For TiAl (P4/mmm), the task is to tune the pressure until the mean nearest-neighbour distance is 2.78 Å, within 0.01 Å. Each setting is calculated with PBE in VASP. Only the settings 0, 1.5, 3 and 6 GPa are available for runs.

The search begins at 0 GPa, with a result of 2.82 Å. Our current value was too high. Physics helps here: pressure usually brings the atoms closer together. That fixes the side of the next setting, 3 GPa, and the run there gave 2.80 Å.

A straight line through the last two runs reaches the target at about 6.0 GPa. The nearest setting available is 6 GPa, and it gives 2.78 Å. This lies close enough to the target value of 2.78 Å, so no further runs are needed.